We seek the biaxial strain in the (100) plane at which Sn4Se5S3 (Cm) has a density of 5.57 g/cm³, within 0.01 g/cm³. The answer comes from PBE+D3(BJ) calculations in the unnamed plane-wave code. The available settings are -2, -1, 0, +1 and +2 %. No others can be used.

The search begins at 0 %, with a result of 5.45 g/cm³. The current result is too low. Because stretching a crystal usually lowers its density, the search turned to −1 %, which gave 5.51 g/cm³. Drawing a straight line through the last two results gives about −2.0 %. The run at −2 %, the nearest setting, yields 5.57 g/cm³. The value falls within the tolerance. The search took three runs in all.